This section determines, by LDA calculations in CP2K 2026.2, the biaxial strain in the (001) plane for which the density of Si2SnC3 (I-4m2) is 5.05 g/cm³, within 0.02 g/cm³. The setting can take only the values -2.4, -1.2, 0, +1.2 and +2.4 %, and no others are available for calculation.

The first run, at +1.2 %, gives 4.95 g/cm³. At this stage the result was too low. It is known that stretching a crystal usually lowers its density. Accordingly, the search moved to -1.2 %, where the calculated value was 5.10 g/cm³. A straight line through the last two runs reaches the target at about -0.4 %. The nearest available setting, 0 %, gives 5.02 g/cm³. No available setting met the tolerance. The target of 5.05 g/cm³ lies between the results for the neighbouring settings -1.2 % and 0 %, but neither falls within the tolerance. The closer of the two is 0 %, with 5.02 g/cm³. Linear interpolation between the two results places the target at about -0.5 %.